# Finding a crystal of the desired minimum direct gap among crystals of three elements

The search covered 11 crystals of three elements, and the aim was a minimum direct gap of 1.41 eV, within 0.20 eV. The minimum direct gap was obtained for each candidate in turn with mBEEF in VASP.

Before the search, the mean atomic mass of every candidate was available. These values are listed in the table that follows.

```
candidate          mean atomic mass (u)
Ca2SeS (P-4m2)                    47.80
Ca2AuN (R3m)                      72.78
CaWS4 (I4_1/a)                    58.69
LuVO4 (I4_1/a)                    48.32
GaAlAs2 (R3m)                     61.64
Al2GaAs3 (I-4m2)                  58.08
Ba4ClF7 (Pm)                      59.81
YAgO2 (R-3m)                      57.19
Ca4ClF7 (Pm)                      27.40
NaLi2As (Heusler)                 27.95
Al2GaP3 (I-4m2)                   36.10
```

Among crystals of three elements, a higher mean atomic mass had mostly gone with a smaller minimum direct gap in earlier results. The choice of candidates followed this trend.

For Ca4ClF7, the first candidate, the minimum direct gap was 6.78 eV. This was too high, so a crystal with a higher mean atomic mass was taken next: GaAlAs2, whose mean atomic mass was 61.64 u. It gave 1.32 eV. This result met the target of 1.41 eV within the tolerance, so the crystal sought had been identified after two runs.